## The strain along [11-20] under uniaxial stress at which AlN (wurtzite) reaches a given mean nearest-neighbour distance

At what strain along [11-20] under uniaxial stress does the mean nearest-neighbour distance of AlN (wurtzite) come to 1.879 Å, within 0.001 Å? This is answered by calculations with PBEsol, carried out in VASP 6.6.1. The settings covered by the runs are -2.4, -1.6, -0.8 and 0 %. No other settings can be checked with this data.

The search starts at −1.6 %, where the result is 1.883 Å. Because stretching a crystal usually moves its atoms apart, a value that is too high tells us which side to search next. The next setting is −2.4 %, with a result of 1.879 Å. This meets the target of 1.879 Å within the tolerance. The search took two runs in total.